A search was made for the biaxial strain in the (0001) plane that brought the minimum direct gap of TiSiC2 (P3m1) to 2.204 eV, within 0.005 eV, using calculations with HSE06 in Quantum ESPRESSO 7.5. The calculations used structures that had previously been relaxed with PBEsol. Runs were possible only at the following settings: -1.5, 0, +1.5 and +3 %.

The first run, at 0 %, gave 2.236 eV.

Being too high, the result called for a second run, since one run alone did not indicate the direction. At -1.5 %, the value was 2.204 eV.

As this was within the tolerance, the search stopped at that point.